The question addressed by these evGW0@r2SCAN calculations in VASP is at which biaxial strain in the (001) plane the minimum direct gap of AuCl3 (P2_1/c) equals 3.76 eV, within a tolerance of 0.01 eV. The crystal structures used here had been relaxed beforehand with r2SCAN+D3(BJ). Only the settings 0, +0.75, +1.5 and +2.25 % were available for the runs.

The search begins at 0 %, with a result of 3.66 eV. The opening run sat at one end of the available settings, and the value it produced was too low. The remaining candidates all lie on one side, so +0.75 % comes next. Its result is 3.68 eV. Moving on in the same direction, the next run at +1.5 % yields 3.71 eV, as the previous step was not large enough. From the last two runs, a linear estimate puts the target at about +2.75 %. The closest setting available is +2.25 %, and there the result is 3.76 eV. The value is close enough to the target, and the search ends after four runs.